The question is which of 11 crystals of space group P6_3/mmc that contain nitrogen has a maximum zone-centre phonon frequency without LO shift of 542.73 cm⁻¹, within 4.00 cm⁻¹. We calculate the maximum zone-centre phonon frequency without LO shift one candidate at a time with PET-OMat-S in UPET. From earlier calculations, the candidates have the following values of bulk modulus:

| candidate | bulk modulus (GPa) |
|---|---|
| Zr3CN2 | 225.5 |
| MoN | 356.2 |
| Cr2AlN | 117.4 |
| ScTi2N | 107.2 |
| Zr2HfN3 | 235.7 |
| ZrWN2 | 293.9 |
| Hf4GaN3 | 189.6 |
| RuWN2 | 284.3 |
| MgSc2N | 74.0 |
| RuMoN2 | 284.7 |
| Hf4VN3 | 175.5 |

Within crystals of space group P6_3/mmc that contain nitrogen, the maximum zone-centre phonon frequency without LO shift is mostly higher when the bulk modulus is higher, based on earlier results. We lean on that here.

For the first candidate, ZrWN2, the maximum zone-centre phonon frequency without LO shift is 568.86 cm⁻¹. The result is above target, so a lower bulk modulus is called for. Zr2HfN3 has 235.7 GPa and comes out at 622.98 cm⁻¹. That went the wrong way. Zr2HfN3 does not follow the rule of thumb, which tells us bulk modulus is not all that counts. On with the search. Since the value is too high, we try ScTi2N, which has a lower bulk modulus of 107.2 GPa. Result: 544.41 cm⁻¹. That matches the target of 542.73 cm⁻¹, and the search ends with this crystal.